I searched 10 crystals of space group P3m1 for a mean nearest-neighbour distance of 2.1126 Å, allowing 0.0200 Å either way, calculating one candidate at a time with MACE-MPA-0 in MACE 0.3.16.

I already had the mean atomic mass of each candidate. The list follows.

```json
[
  {"candidate": "Cr2AlWN4", "mean atomic mass (u)": 46},
  {"candidate": "SiGe7", "mean atomic mass (u)": 67},
  {"candidate": "Si6GeSn2C7", "mean atomic mass (u)": 35},
  {"candidate": "VMnAsP", "mean atomic mass (u)": 53},
  {"candidate": "Cd2TeSe", "mean atomic mass (u)": 108},
  {"candidate": "HfVC", "mean atomic mass (u)": 80},
  {"candidate": "In3Cu2Au4Pd3", "mean atomic mass (u)": 132},
  {"candidate": "MgVN2", "mean atomic mass (u)": 26},
  {"candidate": "Co6Ni5Rh", "mean atomic mass (u)": 62},
  {"candidate": "ZrCr2MoN4", "mean atomic mass (u)": 43}
]
```

I chose candidates using a trend from earlier results for crystals of space group P3m1. Within this group, a higher mean atomic mass is mostly accompanied by a larger mean nearest-neighbour distance. The first candidate was SiGe7. Its mean nearest-neighbour distance came out as 2.4512 Å. The result was above the target, so the next run was MgVN2, with its lower mean atomic mass of 26 u. It gave 1.9986 Å. From a linear estimate through the last two results, the target lies near a mean atomic mass of 36 u. The closest remaining candidate is Si6GeSn2C7, at 35 u. It gave 1.9795 Å. Against the rule of thumb, Si6GeSn2C7 took the value further from the target. The mean atomic mass evidently does not decide everything, but I continued the search. To bring the value up, I turned to a crystal with a higher mean atomic mass. That was VMnAsP, at 53 u, which gave 2.3606 Å. A linear estimate from the last two results points to a mean atomic mass of about 41 u. Among those left, ZrCr2MoN4 with 43 u comes closest, and its result was 2.1257 Å. That matches the target of 2.1126 Å within the tolerance, which makes this crystal the one sought. The search took five runs.